We searched 16 crystals of space group Pmma for one with a density of states near the Fermi level of 0.875 states/eV per atom, within 0.020 states/eV per atom. Each candidate was calculated in turn with r2SCAN in VASP.

The mean atomic mass of each candidate is known and given in the table.

```
candidate  mean atomic mass (u)
HfNi2Si                   80.99
CoNiSn2                   88.76
Co2SiGe                   54.65
SnC                       65.36
TaPt                     188.01
TiPtSi2                   74.78
AlMoN2                    37.74
ZrHfN2                    74.43
FeNi                      57.27
RhW                      143.38
VWN2                      65.70
CoMo                      77.44
TiPt                     121.47
ZrPtSi2                   85.62
Pd2SiGe                   78.39
RuMo                      98.51
```

For crystals of space group Pmma, earlier results show that the density of states near the Fermi level is mostly higher where the mean atomic mass is higher. The search made use of this.

For AlMoN2, the first candidate, the density of states near the Fermi level is 0.375 states/eV per atom. The value is too low. The next candidate, RuMo, has a higher mean atomic mass of 98.51 u and gives 1.144 states/eV per atom. A straight line through the last two results points to a mean atomic mass near 77.25 u. The nearest candidate left is CoMo (77.44 u), and it gives 0.864 states/eV per atom. It is therefore the crystal we were looking for. The search took three runs.